At which biaxial strain in the (0001) plane does the strain normal to the plane of Ru (hcp) reach 0.50 %, within 0.09 %? Calculations with MS-PBEl in VASP answer this. Only the settings -1.6, -0.8, +0.8 and +1.6 % are available for runs.

The result of the first run, at +1.6 %, is -0.89 %.

Here the value is too low, and a crystal that is stretched in a plane usually gets thinner across it. This points to -0.8 % as the next setting, which yields 0.44 %. This meets the target of 0.50 % within the tolerance, and no further runs are needed.